Target: a volume per atom of 11.59 Å³ for MnFe2Ni9 (P-3m1), within 0.04 Å³. Setting: biaxial strain in the (0001) plane. Method: PET-OMat-S in UPET 0.3.1. Calculations are available only at 0, +1.5, +3 and +4.5 %.

We start at 0 %. This gives 11.11 Å³. The value so far is too low. Since stretching a crystal usually gives it more volume, the next run uses +1.5 %. It gives 11.35 Å³.

A linear estimate from the last two runs gives about +3.0 %. We run at +3 %, the closest setting, and obtain 11.59 Å³. The tolerance is met, and the search ends here.